### Locating the strain along [0001] under uniaxial stress at which ZnO (wurtzite) reaches a set volume per atom

At which strain along [0001] under uniaxial stress does the volume per atom of ZnO (wurtzite) reach 11.795 Å³, within 0.007 Å³? We answer this with Tersoff calculations in LAMMPS. Calculations can be done at -1.2, 0, +1.2 and +2.4 % only, which sets the resolution of the answer.

A first run at +2.4 % yields 11.889 Å³. The current result is too high, and stretching a crystal usually gives it more volume. The search accordingly continues with +1.2 % and obtains 11.840 Å³. The straight line through the last two results meets the target at roughly +0.1 %. Running at the nearest setting, 0 %, gives 11.792 Å³. This is within the tolerance, so the search stops here.

All runs so far are collected below in the order they were carried out.

| strain (%) | volume per atom (Å³) |
|---|---|
| 2.4 | 11.889 |
| 1.2 | 11.840 |
| 0 | 11.792 |